# The pressure at which InSbSe3 (R3m) reaches a given density

At what pressure does the density of InSbSe3 (R3m) come to 7.0 g/cm³, within 0.1 g/cm³? This is answered by calculations with LDA, carried out in CP2K. The settings covered by the runs are 0, 2, 4 and 8 GPa. No other settings can be checked with this data.

The first setting tried is 0 GPa, and the result is 6.6 g/cm³. We know that pressure raises the density. With the value so far too low, the next run is placed at 4 GPa. It gives 7.0 g/cm³. This is within the tolerance, and the search ends after two runs.